This search looks among 12 crystals of two elements for one with a mean nearest-neighbour distance of 2.67 Å, within 0.03 Å. Candidates are calculated one by one with r2SCAN in GPAW.

The candidates and their known mean atomic masses are listed below.

| candidate | mean atomic mass (u) |
|---|---|
| NbAu2 (P6/mmm) | 162.28 |
| Ru5Mo (Cm) | 100.22 |
| HfSb (CsCl type) | 150.12 |
| BaH2 (fluorite) | 46.45 |
| Ni2Cu3 (C2/m) | 61.60 |
| AlGa3 (Cu3Au type) | 59.04 |
| Hf3Si2 (P4/mbm) | 118.33 |
| LiRh (WC type) | 54.92 |
| V3Sb (Pm-3n) | 68.65 |
| VS2 (rutile) | 38.35 |
| SrP6 (Pm-3m) | 39.07 |
| RbAu (CsCl type) | 141.22 |

Among crystals of two elements, a higher mean atomic mass mostly goes with a larger mean nearest-neighbour distance. This follows from earlier results and guides the search. We start with AlGa3, which gives 2.90 Å. The value exceeds the target. VS2, whose mean atomic mass is lower at 38.35 u, is calculated next. It gives 2.30 Å. A linear estimate from the last two results gives a mean atomic mass of about 51.11 u. The closest remaining candidate is LiRh, at 54.92 u. It gives 2.66 Å. This is the crystal we were looking for. No more candidates are needed.